The following question is considered: at which strain along [0001] under uniaxial stress is a volume per atom of 12.71 Å³ obtained for SiO2 (P3_221), within 0.02 Å³? It is answered by calculations with PBEsol in VASP 6.6.1. The settings open to calculation are restricted to -2, -1, 0, +1 and +2 %.

A value of 12.90 Å³ results from the first run, at 0 %. Because the current result is too high and stretching a crystal usually gives it more volume, the search proceeds to −1 %. The value found there is 12.80 Å³. From a straight line through the two most recent results, the target is expected at about −1.9 %. At −2 %, the closest setting available, 12.71 Å³ is obtained. This is within the tolerance, and the search ends.